Among 12 crystals of space group P2/m, one with a formation energy of -2.7155 eV/atom, within 0.1000 eV/atom, is to be found. Candidates are calculated one at a time with PBE in SIESTA. Known volume per atom of the candidates, from previous calculations:

```
candidate     volume per atom (Å³)
CoPdRu2Si8                  15.008
ZrSi3O8                      9.299
Ba2Mg3Hf2Co2                24.958
AgAu3Sn4                    24.171
TaW3O8                      11.465
TiTa2VO8                    11.388
ZrTi3O8                     11.263
Cd4SiSnO8                   12.328
NiAu3Sn4                    22.322
Ru3WO8                      10.985
Li2ZrNiS4                   17.353
AlCd2AgO4                   12.458
```

Earlier results for crystals of space group P2/m show that those with a larger volume per atom mostly have a higher formation energy. This was used to guide the choice.

Li2ZrNiS4 is calculated first. Its formation energy comes out as -1.1595 eV/atom. Too high. Next comes ZrSi3O8, whose volume per atom is smaller (9.299 Å³). Result: -2.6451 eV/atom. This crystal matches the target, so the search is stopped. Total: two runs.